Task: find the biaxial strain in the (10-10) plane at which the mean nearest-neighbour distance of InP (wurtzite) reaches 2.523 Å, within 0.001 Å. Calculations with Vashishta in LAMMPS 22 Jul 2025 answer this. The available settings are -2.4, -1.6, -0.8 and 0 %, and nothing in between can be run.

At -0.8 %, the first result is 2.542 Å. The value so far is too high. Since stretching a crystal usually moves its atoms apart, the next setting is -1.6 %. It gives 2.532 Å. By a linear estimate, the target lies near -2.32 %. The next run uses the nearest setting, -2.4 %, and returns 2.523 Å. This lies within the tolerance. Done in three runs.